This section searches 9 crystals of space group Pm that contain silicon for a minimum optical phonon frequency of 92.05 cm⁻¹, with a tolerance of 1.00 cm⁻¹. The calculations use MACE-MPA-0 in MACE 0.3.16 and proceed candidate by candidate.

We know the mean atomic mass of all candidates beforehand. It is given in the table.

```
candidate,mean atomic mass (u)
NiPdRu2Si4,59.9
HfSiGeN4,47.9
CoPd3SiGe3,78.0
PdPt3SiGe3,117.2
CoPtIr2Si4,93.8
Pt3RuSi2Ge2,111.0
ZrNbSi2,60.1
Ti2CoWSi4,56.4
Ti7CoSi8,38.7
```

Among crystals of space group Pm that contain silicon, a higher mean atomic mass has in earlier results mostly gone together with a lower minimum optical phonon frequency. The search draws on this tendency. The first candidate is ZrNbSi2. Its minimum optical phonon frequency comes out as 83.61 cm⁻¹. The value lies below the target. A lower mean atomic mass is called for, and Ti2CoWSi4, at 56.4 u, gives 75.94 cm⁻¹. With Ti2CoWSi4, the search moves away from the target. The mean atomic mass clearly does not account for everything. We proceed nonetheless. Since the value is too low, the next candidate should have a lower mean atomic mass. For Ti7CoSi8 (38.7 u), the result is 92.46 cm⁻¹. The result falls within the tolerance around the target. This crystal is therefore the one looked for, found after three runs.